This section describes a search for the strain along [1-100] under uniaxial stress that brings the volume per atom of Si4GeSn (P3m1) to 23.80 Å³, with a tolerance of 0.02 Å³. All runs use GFN1-xTB in tblite. The available settings are limited to -1.5, -0.75, 0, +0.75 and +1.5 %, and no runs are possible at other values.

The search is started at 0 %, where 23.86 Å³ is found.

Because stretching a crystal usually gives it more volume and the current value is too high, −1.5 % is chosen for the next run. It yields 23.71 Å³.

The last two runs are joined by a straight line, which meets the target at roughly −0.60 %. A run at −0.75 %, the nearest available setting, yields 23.79 Å³.

This is within the tolerance around the target of 23.80 Å³, and the search is ended after three runs.